LiF (wurtzite): finding the right biaxial strain in the (0001) plane for a target band gap

This search looks for the biaxial strain in the (0001) plane that brings the band gap of LiF (wurtzite) to 7.37 eV (tolerance 0.02 eV). Calculations use PBEsol+D3(BJ) in PySCF 2.15.1. The crystal structures were relaxed beforehand with PBEsol. The available settings are limited to -2, -1, 0, +1 and +2 %, and the answer must be sought among these.

Starting point 0 %, result 7.51 eV. Too high so far. To see which direction helps, a second run at -1 %: 7.60 eV. Drawing a straight line through the last two points puts the target near +1.6 %. So next is +2 %: 7.36 eV. That matches 7.37 eV within the tolerance. Search finished.